The strain along [010] under uniaxial stress at which NbMo3 (Cmmm) reaches a chosen mean nearest-neighbour distance

For NbMo3 (Cmmm), the aim was to find the strain along [010] under uniaxial stress at which the mean nearest-neighbour distance reaches 2.6992 Å, to within 0.0006 Å. The calculations were made with PBEsol in GPAW 26.7.0. The calculations can only be carried out at -2, -1, 0, +1 and +2 %, so the answer is limited to these settings.

At 0 %, the first calculation gave 2.7021 Å. This value is too high. As one run does not show which way to go, I tried +1 % next, which gave 2.6993 Å. As this is within the tolerance, no further runs were needed. The search took two runs in total.